Task: among 9 crystals that contain gallium, find one with a band gap of 2.9 eV ± 0.1 eV. Candidates are calculated one by one with revPBE in GPAW. The formation energy of each candidate, taken from earlier calculations, is listed below.

```
candidate           formation energy (eV/atom)
GaBP2 (P3m1)                            -0.107
Ga3As2P (P3m1)                          -0.358
Ga8As3P5 (Pm)                           -0.378
NaGaF4 (I-4m2)                          -2.454
GaFe3 (Cu3Au type)                      -0.131
Al3GaSb3As (R3m)                        -0.236
Al2GaInO6 (R3)                          -2.108
Al3GaSb4 (P-43m)                        -0.191
AlGa2InO6 (R3)                          -1.836
```

Earlier results for crystals that contain gallium show that those with a higher formation energy mostly have a smaller band gap. This trend, which holds for crystals that contain gallium, was used to guide the choice. NaGaF4 is calculated first: 4.4 eV. This is too high, so a crystal with a higher formation energy is taken next: Al2GaInO6, with -2.108 eV/atom. It gives 2.9 eV. This result meets the target of 2.9 eV, so the crystal sought has been found, after two runs.